Here it is shown how one of 14 crystals with the Heusler structure can be found with a volume per atom within 0.60 Å³ of 13.05 Å³. Each calculation is made with PET-OMat-S in UPET and covers a single candidate.

Each candidate has a known mean atomic mass, and these values are listed in the following table.

| candidate | mean atomic mass (u) |
|---|---|
| Mn2WSn | 103 |
| AgPd2Ge | 98 |
| Li2TiAl | 22 |
| Li2TlPb | 106 |
| MnInCu2 | 74 |
| Ti2PtMo | 97 |
| Li2AgAu | 80 |
| MnNi2Sn | 73 |
| TiMnRh2 | 77 |
| FeIr2Sn | 140 |
| La2ZnHg | 136 |
| Eu2HgBi | 178 |
| Dy2NiIr | 144 |
| Ni2CuAg | 72 |

Among crystals with the Heusler structure, a higher mean atomic mass has mostly been found together with a larger volume per atom in earlier results. The search is guided by this rule.

The search is started with TiMnRh2. Its volume per atom comes out as 14.48 Å³. The result lies above the target. For this reason Ni2CuAg is taken next, as its mean atomic mass is lower (72 u). A value of 12.76 Å³ is obtained. The target, 13.05 Å³, is met within the tolerance, so the search ends with this crystal after two runs.